For ZrTiO4 (Cm), the task is to find the biaxial strain in the (010) plane at which the volume per atom comes to 12.89 Å³, give or take 0.04 Å³. The runs were done with PBEsol in Quantum ESPRESSO. One thing to be aware of is that the setting cannot be varied freely. Runs are possible at -2.4, -1.2, 0, +1.2 and +2.4 % and at no other values.

I started at −1.2 %, which gives 13.05 Å³. The current result is too high, and stretching a crystal usually gives it more volume. Putting those two together, the next setting to try was −2.4 %. It gave 12.86 Å³. This result is within the tolerance, which ends the search.